### Screening of crystals of space group P3m1 that contain nitrogen for a prescribed band gap

Using GPAW and MS2, the band gap is calculated for candidates from a set of 12 crystals of space group P3m1 that contain nitrogen, one at a time, until a value within 0.10 eV of 2.31 eV is found. The crystal structures were relaxed beforehand with PBEsol.

Known values of mean atomic mass for all candidates:

| candidate | mean atomic mass (u) |
|---|---|
| Cd2SiGeN4 | 47.70 |
| ScAlInN3 | 38.13 |
| ScGaN2 | 35.67 |
| ScAlGaN3 | 30.61 |
| YScAlN3 | 33.81 |
| AlIn3N4 | 53.43 |
| CdSiN2 | 42.13 |
| Al2GaN3 | 27.62 |
| ScAlN2 | 24.99 |
| GaBSbN | 54.08 |
| Ga3As2N | 62.17 |
| Ti2W3CN4 | 71.53 |

Selection rule, valid for crystals of space group P3m1 that contain nitrogen: a higher mean atomic mass mostly indicates a smaller band gap, according to earlier results.

1. Starting with ScAlInN3, the calculation yields a band gap of 2.05 eV.
2. The value is too low. ScGaN2, with its lower mean atomic mass of 35.67 u, is calculated next and yields 2.29 eV.

This is the crystal that was looked for. No further candidates are examined.